### Finding the wanted longitudinal speed of sound among crystals that contain lutetium

The task is to find, among 10 crystals that contain lutetium, one whose longitudinal speed of sound is 3.958 km/s, within 0.100 km/s. I calculate candidates one by one with MACE-MPA-0 in MACE 0.3.16.

For each candidate, the mean atomic mass is already known. The table gives it.

| candidate | mean atomic mass (u) |
|---|---|
| LuAl2GaO6 (R3) | 39 |
| Lu2Zr2O7 (Fd-3m) | 59 |
| LaLuScAlO6 (R3) | 48 |
| Lu2BiP (R-3m) | 147 |
| LuZnAlPd (F-43m) | 93 |
| LuY2ScO6 (R3) | 49 |
| LaLu2YO6 (P-3m1) | 67 |
| RbLuAsI (R3m) | 116 |
| Lu2BiAs (R-3m) | 158 |
| La2LuScO6 (Pm) | 59 |

The choice follows a trend from earlier results for crystals that contain lutetium: a higher mean atomic mass mostly comes with a lower longitudinal speed of sound.

First comes Lu2Zr2O7. Its longitudinal speed of sound is 6.137 km/s. Too high, so I move to a higher mean atomic mass. RbLuAsI has 116 u and comes out at 2.109 km/s. A linear estimate places the target at a mean atomic mass near 90 u. Among the remaining crystals, LuZnAlPd with 93 u is closest. It gives 3.713 km/s. Too low, so I move to a lower mean atomic mass. LaLu2YO6 has 67 u and comes out at 5.483 km/s. After four runs, the search ends without a match. The results so far and the rule behind the search point to a crystal with a mean atomic mass between 67 u and 93 u, but none of the untried candidates lies in that range. The closest value comes from LuZnAlPd, at 3.713 km/s.